**Finding the thickness of a film with (001) faces that gives WSi2 (I4/mmm) a set mean nearest-neighbour distance**

The aim is to find the thickness of a film with (001) faces that gives WSi2 (I4/mmm) a mean nearest-neighbour distance of 2.572 Å, to within 0.002 Å. We run calculations with rev-vdW-DF2 in CP2K 2026.2 to find it. The runs are limited to 3.9, 7.8, 11.7 and 15.6 Å.

At 3.9 Å, the first run gives 2.550 Å. The search started at one end of the range, and the result was too low. That leaves only the settings on one side. I chose 11.7 Å for the next run. The result was 2.584 Å. One of the runs at 3.9 Å and 11.7 Å is too high and one is too low. So we choose 7.8 Å, between them. The result is 2.572 Å. This result is within the tolerance. The search took three runs in total.